**Effective electron mass screening of crystals of space group P-4m2 that contain oxygen against a target value**

Which of 10 crystals of space group P-4m2 that contain oxygen has an effective electron mass of 0.135 mₑ, within 0.020 mₑ? To answer this, candidates are calculated one after another using r2SCAN in the unnamed plane-wave code.

The minimum direct gap of each candidate is known from earlier calculations and is listed below.

| candidate | minimum direct gap (eV) |
|---|---|
| ZrGeO4 | 1.8 |
| Cd2SeO | 0.5 |
| Si3SnO8 | 4.3 |
| HfSi3O8 | 5.3 |
| Zn3CdO4 | 0.7 |
| Zn2SeO | 1.0 |
| Hf4SiGeSn2O16 | 4.0 |
| LaTaO4 | 3.1 |
| ZrSi3O8 | 5.2 |
| Si3GeO8 | 5.6 |

The choice is guided by earlier results for crystals of space group P-4m2 that contain oxygen, in which a larger minimum direct gap usually accompanies a larger effective electron mass.

1. Starting with Cd2SeO gives an effective electron mass of 0.071 mₑ.
2. This is too low, so a crystal with a larger minimum direct gap comes next: Zn2SeO, whose minimum direct gap is 1.0 eV. It gives 0.127 mₑ.

This crystal is therefore the one being looked for.